HfTiTa2Si4 (Pmmm): pressure needed for a given lattice parameter a

Looking for the pressure that gives HfTiTa2Si4 (Pmmm) a lattice parameter a of 3.59 Å (within 0.01 Å). Using PET-OMat-S in UPET. We can compute at 0, 5, 10, 15 and 20 GPa and at no other settings.

Run 1, at 0 GPa, gives 3.62 Å. The result is too high. From physics, pressure usually shortens the lattice parameters. So the search goes to 10 GPa. It gives 3.57 Å. From a straight line through the last two results: about 6.0 GPa. Nearest setting, 5 GPa, gives 3.59 Å. That is within the tolerance. We stop here.